This entry determines, by r2SCAN+D3(BJ) calculations in GPAW 26.7.0, the strain along [11-20] under uniaxial stress at which GaIn3Se4 (P3m1) attains a band gap of 0.894 eV within 0.008 eV. Only the settings -2.4, -1.6, -0.8 and 0 % are open to calculation.

A first calculation at 0 % yields 0.779 eV. I began at an extreme setting, and the value came out too low. That leaves the settings on a single side, and of these I take -0.8 % next. The result is 0.837 eV. Drawing a straight line through the two latest results, I expect the target at roughly -1.59 %. The nearest setting I can use is -1.6 %. It gives 0.891 eV. This result lies close enough to 0.894 eV, and the search ends after three runs.

The table below gathers every run from this entry, in the order I carried them out.

| strain (%) | band gap (eV) |
|---|---|
| 0 | 0.779 |
| -0.8 | 0.837 |
| -1.6 | 0.891 |